We searched for the biaxial strain in the (10-10) plane that brought the volume per atom of SiGe (P-6m2) to 23.236 Å³, within 0.040 Å³, using GFN1-xTB calculations in tblite. Runs were limited to 0, +0.8, +1.6 and +2.4 %, and the answer was sought among these settings only.

Starting at 0 %, the calculation returned 23.013 Å³.
So far the value had been too low. It is established that stretching a crystal usually gives it more volume, so +0.8 % was chosen for the next run, and it gave 23.253 Å³.
This was close enough to the target, and we stopped the search at that point.